For ZrSiC2 (R3m), the pressure is varied until the minimum direct gap is within 0.005 eV of 1.464 eV. All runs use mBJ in VASP. Before the property calculations, each structure was relaxed with r2SCAN. No runs are provided outside the set 0, 5, 10 and 20 GPa.

Run 1: 0 GPa, result 1.558 eV.
The search started at an end of the setting range. That run gave a value above the target, so the remaining candidates all lie on one side of it. 10 GPa is next and gives 1.505 eV.
The last two runs, joined by a straight line, give an estimate of 17.7 GPa. At 20 GPa, the nearest setting available, the result is 1.462 eV.
This value meets the target within the tolerance, and the search is finished after three runs.